Which of the crystals that contain tin meets a shear modulus target

One candidate at a time, the shear modulus is calculated with SevenNet-l3i5 in SevenNet until one of 9 crystals that contain tin gives 70.07 GPa within 2.00 GPa.

Known volume per atom per candidate, taken from previous calculations:

| candidate | structure | volume per atom (Å³) |
|---|---|---|
| Ge5SnN8 | Pm | 13.4 |
| HfZn2SnO6 | R3 | 11.8 |
| NiCu2AuSn4 | P3m1 | 19.7 |
| MgZn2CdSn2O8 | C2/m | 12.6 |
| CuAg2PtSn2 | Immm | 19.3 |
| Si5Sn2Pb | Pm | 27.1 |
| Ta6InSn | Pm-3 | 19.0 |
| Co2NiSn | P4/mmm | 13.1 |
| Hf2SiSnO8 | I-4m2 | 12.2 |

Earlier results for crystals that contain tin show that a larger volume per atom mostly goes with a lower shear modulus. This guides the choice of the next candidate. The first candidate, Hf2SiSnO8, gives 67.75 GPa. A smaller volume per atom should raise the result. Candidate HfZn2SnO6 (11.8 Å³) gives 69.80 GPa. HfZn2SnO6 meets the target with 69.80 GPa, after two runs.